For VInCd2O6 (C2/m), we search for the strain along [001] under uniaxial stress that yields a transverse strain of 0.72 % within 0.07 %, running MACE-MPA-0 calculations in MACE. We restrict the runs to -2, -1, +1 and +2 %, and no intermediate settings are computed.

Starting at +2 %, we find -0.70 %.

The search now has a value that is too low. Because a crystal that is stretched in one direction usually shrinks across it, it turns to +1 %, and this run produces -0.35 %.

Drawing a straight line through the two latest results puts the target near -2.1 %. At -2 %, the closest setting on offer, the result is 0.75 %.

The value now falls within the tolerance, which ends the search after three runs.